## Matching a wanted longitudinal speed of sound within crystals that contain zirconium

The task is to find, among 12 crystals that contain zirconium, one with a longitudinal speed of sound of 4.57 km/s (within 0.10 km/s). Candidates are calculated one by one using PET-OMat-S in UPET 0.3.1.

For guidance, here is the known mean atomic mass of each candidate.

| candidate | mean atomic mass (u) |
|---|---|
| ZrInFeAu (P4mm) | 114.71 |
| ZrWC2 (P-6m2) | 74.77 |
| Zr2W2C3 (R3m) | 83.74 |
| ZrHfN2 (P-3m1) | 74.43 |
| Zr2HfN3 (Immm) | 67.16 |
| ZrTiNiSi3 (Amm2) | 47.01 |
| ZrHfTi2Si8 (Amm2) | 49.18 |
| ZrTaSiGe (Pmm2) | 93.22 |
| ZrWSiN (R3m) | 79.29 |
| ZrTiCr2N4 (P4/mmm) | 37.39 |
| ZrWMo2N4 (P-3m1) | 65.37 |
| ZrHfC2 (P4/mmm) | 73.43 |

Among crystals that contain zirconium, a higher mean atomic mass has mostly gone with a lower longitudinal speed of sound in earlier results. That guides the choice here.

For ZrTiCr2N4, the first candidate, the calculation gives 7.57 km/s.

Since the result is too high, we turn to Zr2W2C3, which has a higher mean atomic mass (83.74 u). It gives 5.91 km/s.

That is above the target. A crystal with a higher mean atomic mass should help, so ZrInFeAu (114.71 u) is next, giving 3.72 km/s.

Since the result is too low, we turn to ZrTaSiGe, which has a lower mean atomic mass (93.22 u). It gives 4.66 km/s.

Found it after four runs. The search ends.